Sought is a crystal among 12 crystals that contain vanadium whose formation energy lies within 0.09 eV/atom of -0.56 eV/atom. Calculations use PBEsol in VASP, one candidate after another.

From earlier calculations, the candidates have the mean nearest-neighbour distances shown in the table.

```
candidate	structure	mean nearest-neighbour distance (Å)
ZrV2C3	Immm	2.1055
V4AlN3	P6_3/mmc	2.0814
CaVPbO4	I4mm	2.0565
Rb2VAsP	Immm	2.7471
Ta2VN3	Immm	2.1232
Nb2VN3	Immm	2.1157
ZrVWC3	P3m1	2.1611
TaVC2	P-6	2.0380
V3Ni8Mo	C2/m	2.4884
V3FeSi4	R3	2.3481
CaV4O8	R-3m	1.9790
V2MnGa2Ni3	Pn-3m	2.4739
```

Since earlier results for crystals that contain vanadium mostly pair a larger mean nearest-neighbour distance with a higher formation energy, this trend directs the search.

1. First comes V3Ni8Mo. Its formation energy is -0.23 eV/atom.
2. Above the target: a smaller mean nearest-neighbour distance is needed, and V2MnGa2Ni3, at 2.4739 Å, gives -0.31 eV/atom.
3. To bring the value down, V3FeSi4 is taken next, since its mean nearest-neighbour distance is smaller (2.3481 Å). The result is -0.52 eV/atom.

That matches the target of -0.56 eV/atom, and the search stops after three runs.